I want the share of Se replaced by Te at which the mean nearest-neighbour distance of HfSe2 (single layer) reaches 2.8317 Å, within 0.0100 Å. I calculate it with MACE-MPA-0 in MACE 0.3.16. Runs are possible at 0, 37.5, 50, 87.5 and 100 % only.

Starting point 0 %. Result: 2.6939 Å. Since the first run sat at an extreme setting and gave too low a value, only one direction is left to search. The next run used 37.5 %. It gave 2.7392 Å. The last step went the right way, only not far enough. At 87.5 % the result is 2.8319 Å. This result is within the tolerance, so no further runs are needed. If interpolated between runs, 2.8317 Å falls at about 87.4 %.